Matching a given formation energy among crystals that contain iridium

Calculations with PBE in ABINIT 10.8.3 are used to identify, among 8 crystals that contain iridium, a crystal with a formation energy of -0.59 eV/atom, within 0.02 eV/atom. Candidates are taken one at a time.

The table below lists each candidate together with its mean atomic mass, which is already known.

| candidate | structure | mean atomic mass (u) |
|---|---|---|
| BaIr2B2 | I4/mmm | 108.68 |
| K6CrIrF12 | R-3m | 35.34 |
| TaCoIrRu | Pmmm | 133.29 |
| TaCu2Ir | P4/mmm | 125.07 |
| CoIrSi4 | P4/mmm | 60.58 |
| TiIrSi2 | Pmn2_1 | 74.06 |
| NiIrRu2 | P-6m2 | 113.26 |
| TaCo2Ir | P4/mmm | 122.76 |

In selecting candidates, use was made of the observation that crystals that contain iridium with a higher mean atomic mass mostly have a higher formation energy, according to earlier results.

Starting with TaCo2Ir, the calculated value is -0.39 eV/atom.

To lower the result, a candidate with a lower mean atomic mass is selected: NiIrRu2 (113.26 u), giving 0.07 eV/atom.

NiIrRu2 does not follow the rule of thumb, as its result lies further from the target. Factors other than the mean atomic mass thus contribute. The search proceeds. Since the result is too high, TiIrSi2 is chosen next for its lower mean atomic mass of 74.06 u. Its calculated value is -0.58 eV/atom.

This crystal is therefore the one sought.